For BP (zinc blende), a band gap of 0.91 eV is wanted, within 0.01 eV. The pressure that gives it is found from PBE calculations in the unnamed code. Runs are possible only at -2, -1, 0, 1.8, 3, 4.2, 7, 9, 15, 30, 45, 50, 60, 75 and 100 GPa.

The first run is made at 0 GPa. It gives 1.25 eV. Too high a value is obtained. One run does not show the direction. A second run is therefore made at 15 GPa, with 1.13 eV. The last two runs are joined by a straight line. It meets the target at about 42.5 GPa. At 45 GPa, the nearest setting, 0.93 eV is found. By a linear estimate, about 48.0 GPa is needed. This is rounded to 50 GPa. There, 0.90 eV is obtained. The tolerance is met, so no further runs are needed.